# Search among crystals of three elements for a target minimum direct gap

Calculations with HSE06@PBE in GPAW are made for one candidate at a time, to find which of 11 crystals of three elements has a minimum direct gap of 4.91 eV within 0.20 eV. Prior to these calculations, the structures had been relaxed with PBE.

Known values of the mean atomic mass are given for all candidates in the following table.

```
candidate  structure  mean atomic mass (u)
CsAu2Cl3        Cmcm                   106
K3GaP2          C2/c                    41
Si5PbN8           Pm                    33
ZnCd3Te4          Cm                   114
AlGaO3            Cm                    29
TaAlO4          Cmmm                    45
Mg3ZnO4       P4/mmm                    25
ZnSeO4          P2/c                    35
ZnSO4            I-4                    27
Al2InSb3        Imm2                    89
LuClO         P4/nmm                    75
```

Earlier results for crystals of three elements show that a higher mean atomic mass mostly goes with a smaller minimum direct gap. This is used to guide the choice. The first candidate is Al2InSb3, for which a minimum direct gap of 1.21 eV is obtained. The result falls short of the target, and a candidate with a lower mean atomic mass is therefore chosen, namely Mg3ZnO4 (25 u). It yields 4.96 eV. The target is met by this crystal, so no further candidates are examined.